Finding the biaxial strain in the (001) plane that gives Ga2AsP (P-4m2) a target band gap

The task is to find the biaxial strain in the (001) plane at which Ga2AsP (P-4m2) has a band gap of 1.346 eV, to within 0.010 eV. The calculations use G0W0@PBE in ABINIT. Keep in mind that the structures were not relaxed with the same method: the relaxation was done with PBE. We can only run the calculation at the following settings: -0.5, 0, +0.5 and +1 %.

Our first calculation is at 0 %. It gives 1.306 eV. The value is below the target, but one run does not show the direction. So we try +1 %, which gives 1.152 eV. That step took us the wrong way. At −0.5 %, on the opposite side, the result is 1.342 eV. At −0.5 % we get 1.342 eV, which meets the target of 1.346 eV. The search took three runs.